Calculations with LDA in Elk serve to find the pressure that brings the extinction coefficient at 193 nm of CaAg2S2 (P-3m1) to 1.68, to within 0.01. Geometries come from a separate, earlier relaxation with HSE06. Calculations are available only at 0, 5, 10 and 20 GPa, so the answer must be chosen from these settings.

In the first run, at 10 GPa, the value obtained is 1.71. The value is above the target. As a single point gives no direction, the next run is at 20 GPa, which yields 1.68. The target of 1.68 is thereby reached within the tolerance, after two runs in total.